Screening crystals of four elements for a crystal with a given minimum direct gap

Suppose we need a crystal with a minimum direct gap of 2.83 eV, within 0.09 eV, from a set of 8 crystals of four elements. Calculations with PBEsol+U in VASP 6.6.1 are done for one candidate after another. We begin from the volume per atom of each candidate, known from earlier calculations and shown in the table below.

| candidate | structure | volume per atom (Å³) |
|---|---|---|
| Ca2TiSnO6 | P4/mmm | 12.40 |
| CaTiSb2S6 | R3 | 22.93 |
| Ba3CdP2O | P4/mmm | 31.28 |
| ScZnGaO4 | R3m | 11.09 |
| Be4CdSe4S | Imm2 | 18.29 |
| Sr2TiSnO6 | P4/mmm | 12.83 |
| TiZnSb2S6 | R3 | 20.79 |
| Ba2TiSnO6 | P4/mmm | 13.56 |

In earlier results for crystals of four elements, the volume per atom and the minimum direct gap mostly move in opposite directions, those with a larger volume per atom having a smaller minimum direct gap. We follow this trend in choosing. For Ba3CdP2O, the first candidate, the result is 0.41 eV. The value lies below the target, so the next candidate should have a smaller volume per atom. We choose Be4CdSe4S (18.29 Å³) and obtain 2.25 eV. A linear estimate from the last two results suggests a volume per atom near 14.20 Å³. The closest remaining candidate is Ba2TiSnO6, at 13.56 Å³, which yields 2.27 eV. Being below the target, this points to a smaller volume per atom, so we try ScZnGaO4 at 11.09 Å³. It yields 2.76 eV. This crystal is the one we were looking for, found after four runs.